## Matching a target bulk modulus in Nb4CN (P2_1/m) through the share of Nb replaced by Ta

Using PET-OMat-S in UPET 0.3.1, I searched for the share of Nb replaced by Ta at which Nb4CN (P2_1/m) has a bulk modulus of 227.4 GPa, within 3.0 GPa. As for the grid, it covers 12.5, 62.5, 87.5 and 100 % and nothing in between, since no other settings could be run.

The first run, at 62.5 %, gives 232.8 GPa. Since the value is too high and a single point gives no direction, I tried 87.5 % next, which gives 242.8 GPa. Wrong direction. Going to the other side, at 12.5 %, gives 217.6 GPa. In the end no available setting works. The target, 227.4 GPa, lies between the results of the neighbouring settings 12.5 % and 62.5 %, and both fall outside the tolerance. 62.5 % is closest, at 232.8 GPa, and a straight-line estimate between the two puts the target near 45 %.